## Screening crystals that contain barium by formation energy

Among 9 crystals that contain barium, we look for one with a formation energy of -3.45 eV/atom, to within 0.10 eV/atom. Candidates are calculated one after another with LDA in GPAW.

Earlier calculations give the volume per atom for each candidate, as listed below.

\begin{tabular}{lrr}
\hline
candidate & structure & volume per atom (Å³) \\
\hline
BaSrHf2O6 & P4/mmm & 13.8 \\
BaLiP & P-62m & 24.4 \\
Ba2TiPbO6 & Amm2 & 13.9 \\
BaAgTeF & P4/nmm & 23.0 \\
BaCaHf2O6 & Pm & 13.7 \\
BaClF & P4/nmm & 21.7 \\
Cs4BaNa7 & P-3m1 & 50.8 \\
Ba2HfTiO6 & P4/mmm & 13.2 \\
BaSr2Zn3O6 & C2 & 14.9 \\
\hline
\end{tabular}

For crystals that contain barium, earlier results indicate that the formation energy is mostly higher where the volume per atom is larger. The choice of candidates follows this trend.

For Cs4BaNa7, the first candidate, the calculated formation energy is 0.02 eV/atom.

Too high. Next is a crystal with a smaller volume per atom, namely BaClF (21.7 Å³), which gives -3.51 eV/atom.

This is the crystal that was looked for. The search took two runs.